The search covers 12 crystals of three elements for a maximum zone-centre phonon frequency without LO shift of 465 cm⁻¹, within 10 cm⁻¹. Each candidate is run separately with PBE in VASP. Earlier calculations give the volume per atom of each candidate:

```
candidate  structure  volume per atom (Å³)
Sc3InN4         Pmmm                11.924
LuBiO3          P3m1                14.274
YGaO3           R-3c                11.364
CaZn3S4         Amm2                23.809
MgGeP2         I-42d                22.539
Pb5Se4S         Immm                29.462
RuWN2         P4/mmm                10.189
SnPbO2           R3m                19.162
NaCoO2          R-3m                 9.651
ZrTiSi2       Pmc2_1                16.451
Mg4HfN4        P-43m                13.241
TiWO4           P2/c                10.898
```

For crystals of three elements, earlier results suggest that the maximum zone-centre phonon frequency without LO shift is mostly lower where the volume per atom is larger, so the choice follows the volume per atom.

1. First up is SnPbO2, at 414 cm⁻¹.
2. To go up, the next choice is ZrTiSi2, whose volume per atom of 16.451 Å³ is smaller. It gives 422 cm⁻¹.
3. The result is too low. Next comes LuBiO3, whose volume per atom is smaller (14.274 Å³). It gives 458 cm⁻¹.

That matches the target of 465 cm⁻¹, so this is the crystal sought, found after three runs.